# Finding a crystal with a target formation energy among crystals that contain boron

Which of 11 crystals that contain boron has a formation energy of -0.544 eV/atom, within 0.020 eV/atom? To answer this, we run MACE-MPA-0 calculations in MACE, one candidate at a time. The table below lists the mean nearest-neighbour distance for each candidate, taken from earlier calculations.

```
candidate,mean nearest-neighbour distance (Å)
YB6 (Pm-3m),1.8357
AlBSbAs (R3m),2.2425
InBSbAs (R3m),2.2747
NaBSe2 (Amm2),2.1988
Ca3Zn3B2N6 (I4mm),1.7859
Al5BP3N3 (Cm),1.9626
LaScB4C4 (P4/m),1.7582
Cr2AlB (P6_3/mmc),2.1748
Al5B2As5P2 (R3m),2.2965
Co4B3 (C2/c),1.9645
GaB2P3 (Imm2),2.0376
```

Among crystals that contain boron, a larger mean nearest-neighbour distance mostly goes with a higher formation energy, according to earlier results. This guides which candidate I pick next.

For the first candidate, Co4B3, we obtain -0.282 eV/atom.

With the result above the target, we turn to a smaller mean nearest-neighbour distance. The candidate Ca3Zn3B2N6 has a mean nearest-neighbour distance of 1.7859 Å and gives -0.546 eV/atom.

The search stops here, after two runs, because this crystal meets the target closely enough.